# Screening crystals of space group Immm that contain selenium for a chosen value of lattice parameter a

Which of these 11 crystals of space group Immm that contain selenium has a lattice parameter a of 3.45 Å, within 0.02 Å? I answered this with PET-MAD-S 1.6 calculations in UPET 0.3.1, one candidate after another. I already have the mean atomic mass for all candidates, as follows.

```
candidate   mean atomic mass (u)
MgHg2TeSe2                 118.5
NbPSe                       67.6
Hg5SeS4                    121.0
Pb5Se4S                    138.4
Pb3TeSe2                   151.2
Pb7Se5S2                   136.4
Ge5Se4S                     71.1
Pb3SeS2                    127.4
Sn5Se4S                     94.1
ZnHg2TeSe2                 125.4
Lu2Se3                     117.4
```

Among crystals of space group Immm that contain selenium, a higher mean atomic mass has mostly gone with a larger lattice parameter a in earlier results, so I let that guide which candidate to try. I start with Hg5SeS4, which gives 3.93 Å. That is too high, so I take a crystal with a lower mean atomic mass: Ge5Se4S, with 71.1 u. It gives 3.95 Å. The rule of thumb fails for Ge5Se4S: the result moved away from the target. Clearly the mean atomic mass is not all that matters. I keep searching. To bring the value down I go to a lower mean atomic mass: NbPSe at 67.6 u gives 3.46 Å. This is the crystal I was looking for.